Searching crystals of space group P4/mmm for a chosen formation energy

The question: which of 8 crystals of space group P4/mmm has a formation energy of -0.4097 eV/atom, within 0.0060 eV/atom? The formation energy is calculated with TM in VASP 6.6.1, for one candidate at a time.

Below is the volume per atom for each candidate. These values come from earlier calculations.

| candidate | volume per atom (Å³) |
|---|---|
| AuPd2Sn | 16.539 |
| AgPd2Sn | 16.449 |
| NbPtRu2 | 14.679 |
| MnSn2 | 21.480 |
| SrSc2ZrO6 | 12.735 |
| CuPd2Sn | 15.109 |
| TiAl2Ni | 13.692 |
| AlCuRh2 | 12.896 |

Earlier results for crystals of space group P4/mmm show a pattern. Those with a larger volume per atom mostly have a higher formation energy. This guides our choice.

We begin with AlCuRh2. It gives -0.5191 eV/atom.

The result is below the target. We move to TiAl2Ni, with a larger volume per atom of 13.692 Å³. Its result is -0.5533 eV/atom.

The result for TiAl2Ni moved away from the target, against the rule of thumb. So the volume per atom is not all that counts. We carry on. A larger volume per atom should bring the value up. So we try NbPtRu2, at 14.679 Å³. The result is -0.4128 eV/atom.

That is the crystal we wanted. It took three runs.